The task here is to pick out, from 8 crystals that contain cadmium, one with a longitudinal speed of sound of 4.03 km/s to within 0.03 km/s. The longitudinal speed of sound is calculated one crystal after another, using optB88-vdW in CP2K 2026.2.

From earlier calculations, the volume per atom of each candidate is already known:

```
candidate    structure  volume per atom (Å³)
Cd3PbSe4         Pm-3m                25.736
YCd          CsCl type                26.278
CdSe       zinc blende                29.989
CdPbSe2         P4/mmm                27.619
Ga2CdS4         spinel                20.977
Cd4Te3S          Pm-3m                27.375
CdPb3Se4         Pm-3m                29.408
CdPbAs2          I-42d                31.457
```

Earlier results for crystals that contain cadmium show that those with a larger volume per atom mostly have a lower longitudinal speed of sound. That guides which candidate to try. Candidate 1 is CdPbAs2, with a longitudinal speed of sound of 3.21 km/s. Too low. Going to a smaller volume per atom, I picked Cd4Te3S (27.375 Å³), which gives 3.58 km/s. That's too low, so next is a crystal with a smaller volume per atom: Cd3PbSe4, at 25.736 Å³. It gives 3.63 km/s. The result is below the target, so the next candidate should have a smaller volume per atom. Ga2CdS4 has 20.977 Å³ and comes out at 4.90 km/s. Nothing found after four runs. The goal was 4.03 km/s, and the results point to a volume per atom somewhere between 20.977 Å³ and 25.736 Å³. No candidate left to try sits in that range. The nearest value came from Cd3PbSe4, with 3.63 km/s.